# Search over thickness of a hydrogen-capped film with (10-10) faces for a target band gap in SiC (wurtzite)

This search fixes the thickness of a hydrogen-capped film with (10-10) faces for which SiC (wurtzite) reaches a band gap of 3.890 eV, give or take 0.040 eV. Calculations: r2SCAN, GPAW. We can run the calculations only at 5.3, 8, 10.7 and 13.3 Å.

We start at 10.7 Å and get 3.149 eV. Below target, direction unknown. Second run at 5.3 Å: 3.874 eV. That is within the tolerance. The search takes two runs in total.